A search among crystals that contain mercury for a chosen density of states near the Fermi level

We search 8 crystals that contain mercury for a crystal whose density of states near the Fermi level is 0.68 states/eV per atom to within 0.01 states/eV per atom. Each candidate is calculated separately with BLYP, using VASP. Before these calculations, all structures were relaxed with a different method, PBE. The mean atomic mass of each candidate is already known and is listed below.

```
candidate         mean atomic mass (u)
MgTaHg6 (P-6m2)                    176
MgTiHg6 (P-6m2)                    159
CoCuHg2 (P4/mmm)                   131
CuHg2Ru (P4/mmm)                   141
MgHfHg6 (P-6m2)                    176
CuHg2Ir (P4/mmm)                   164
MgZrHg6 (P-6m2)                    165
MgVHg6 (P-6m2)                     160
```

The choice is guided by earlier results for crystals that contain mercury, in which a higher mean atomic mass mostly goes with a lower density of states near the Fermi level.

First, MgHfHg6 is calculated, with a result of 0.50 states/eV per atom. This is too low, so we move to a crystal with a lower mean atomic mass: MgVHg6, with 160 u. It gives 0.68 states/eV per atom. This crystal meets the target within the tolerance, and no further candidates need to be checked.